Using PET-OMat-S in UPET 0.3.1, we look for a crystal with a volume per atom of 18.47 Å³, within 0.60 Å³, among 11 crystals that contain tin. The candidates are calculated one by one.

For every candidate, the mean atomic mass is known in advance. Here are the values:

| candidate | structure | mean atomic mass (u) |
|---|---|---|
| CdSnP2 | P3m1 | 73.27 |
| TiSn3O8 | C222 | 44.33 |
| SrAlSnH | P3m1 | 58.58 |
| NiSnP2O8 | C2/m | 30.61 |
| Hf3Ge2SnC2 | P3m1 | 102.93 |
| Fe2RuSn3 | Imma | 94.81 |
| SrSnO3 | Imma | 50.87 |
| Ge2Sn2Te3Se | P4/mmm | 105.56 |
| Ba3Al2Sn2 | Immm | 100.48 |
| Si5SnPbC5 | P3 | 43.87 |
| Si7Sn3 | I-4m2 | 55.27 |

To choose the next candidate, we use a trend seen in earlier results for crystals that contain tin: those with a higher mean atomic mass mostly have a larger volume per atom. Our first run is for Hf3Ge2SnC2, which gives 20.24 Å³. That is too high, so the next candidate should have a lower mean atomic mass: Fe2RuSn3, with 94.81 u. It gives 18.69 Å³. That meets the target of 18.47 Å³ within the tolerance, so this is the crystal we wanted.